The search covers 9 crystals that contain zirconium, with the goal of a minimum direct gap of 3.1 eV to within 0.1 eV. Candidates are calculated one by one with PBE0@PBE as implemented in GPAW. Before these calculations, the structures had been relaxed with PBE+D3(BJ). Each candidate's mean atomic mass is known beforehand and appears in the following table.

| candidate | mean atomic mass (u) |
|---|---|
| Zr2Br5Cl3 (P1) | 68.83 |
| ZrIN (Pmmn) | 77.38 |
| ZrPbBr2O2 (P4mm) | 81.70 |
| ZrHfSe4 (P-3m1) | 97.60 |
| ZrSnSe4 (P-3m1) | 87.64 |
| ZrHfS4 (P-3m1) | 66.33 |
| ZrSeS (P3m1) | 67.42 |
| ZrHf2Se4S2 (Cm) | 92.02 |
| ZrMo2O8 (P-3m1) | 37.37 |

Earlier results for crystals that contain zirconium indicate that the mean atomic mass and the minimum direct gap mostly move in opposite directions. Candidates with a higher mean atomic mass are therefore expected to have a smaller minimum direct gap.

1. The search begins with ZrHf2Se4S2, and the calculation gives 2.1 eV.
2. The value falls short of the target. The next choice is ZrIN, which has a lower mean atomic mass of 77.38 u, and the calculation gives 3.1 eV.

Since this result is within the tolerance of the target value, the search among the candidates is complete.